# Tuning the volume per atom of Sc4In3N7 (R-3m) by biaxial strain in the (0001) plane

The goal is a volume per atom of 11.73 Å³ for Sc4In3N7 (R-3m), within 0.03 Å³. The setting varied is the biaxial strain in the (0001) plane. Calculations use PET-OMAD-S in UPET. Runs are possible only at the following settings: -2, -1, 0, +1 and +2 %.

The starting setting is +2 %. The calculated value there is 12.09 Å³. The current value is too high. It is known that stretching a crystal usually gives it more volume. The search therefore moves to +1 %, which gives 11.92 Å³. A linear estimate from the last two runs puts the target near -0.1 %. The closest setting that can be used is 0 %. It gives 11.74 Å³. The result is close enough to the target. The search finishes after three runs.